Finding the shear strain between [010] and [001] that gives TiTaSi2Ge2 (F222) a target mean nearest-neighbour distance

The target here is a mean nearest-neighbour distance of 2.5678 Å for TiTaSi2Ge2 (F222), accepted within 0.0006 Å. Runs at different values of the shear strain between [010] and [001] are calculated with r2SCAN in VASP until one meets it. No run can be made at settings other than 0, +1.5, +3 and +4.5 %.

The search starts at +3 %, where the result is 2.5634 Å.

The value so far is too low, but one run gives no direction. A second run at +4.5 % gives 2.5593 Å.

From the last two runs, a linear estimate puts the target at about +1.4 %. The run is made at +1.5 %, the nearest available setting, and gives 2.5676 Å.

The search is complete after three runs, because this value is within the tolerance.